# Finding the pressure that gives TaNbRu2 (P4mm) a desired mean nearest-neighbour distance

At which pressure does the mean nearest-neighbour distance of TaNbRu2 (P4mm) come to 2.6681 Å, within 0.0009 Å? We settle this by calculations with PBEsol in the unnamed plane-wave code. Calculations are available only at the following settings: 0, 2, 4 and 8 GPa.

Starting at 0 GPa, the result is 2.6869 Å. With the result too high, we can rely on a simple physical fact: pressure usually brings the atoms closer together. The setting that this suggests next is 2 GPa, and it gives 2.6816 Å. Following a straight line through the previous two results leads to about 7.1 GPa, so the next run is at 8 GPa. It gives 2.6682 Å. The result at 8 GPa, 2.6682 Å, is close enough to 2.6681 Å, so we stop here after three runs.